The search seeks, among 9 crystals of space group R-3m that contain sulfur, one with a refractive index of 3.09 to within 0.03, calculating each candidate in turn with PBEsol in VASP 6.6.1. Earlier calculations give the following minimum direct gaps for the candidates.

```
candidate  minimum direct gap (eV)
RbYS2                          2.8
KLuS2                          3.0
ScAuS2                         1.8
GaAuS2                         1.3
KYS2                           2.9
AlAuS2                         2.0
Ba2SO                          2.0
LiYS2                          2.8
NaYS2                          3.0
```

Among crystals of space group R-3m that contain sulfur, a larger minimum direct gap has mostly gone with a lower refractive index in earlier results. The choice of candidates follows this rule.

Starting with RbYS2, the result is 2.24.

Too low, so the search turns to a smaller minimum direct gap, choosing GaAuS2 (1.3 eV), which gives 3.08.

The search ends here, as this crystal fulfils the requirement.